The minimum direct gap of ZrHf3O8 (P-42m) is to reach 4.32 eV, within 0.01 eV, by choice of the biaxial strain in the (001) plane. Runs use PBEsol in Quantum ESPRESSO 7.5. Runs are possible only at the following settings: -0.5, 0, +0.5 and +1 %.

At 0 % the result is 4.54 eV.

Too high, with no direction known from one run. A second run at +1 % yields 4.32 eV.

That is close enough to the target, so the search stops here.